## Target minimum direct gap of SiO2 (rutile): search over thickness of a film with (100) faces

For SiO2 (rutile), the thickness of a film with (100) faces is to be found at which the minimum direct gap equals 4.695 eV to within 0.002 eV. The question is answered by calculations with PBE, using CP2K 2026.2. Relaxation of the crystal structures had been carried out with PBEsol in advance. No settings other than 4.2, 6.3, 8.4 and 10.5 Å were considered in the calculations.

At 6.3 Å, the first run yields 4.714 eV. The result lies above the target. To find the direction, a second run is performed at 10.5 Å, which yields 4.694 eV. The deviation from the target is within the tolerance. The search was therefore closed.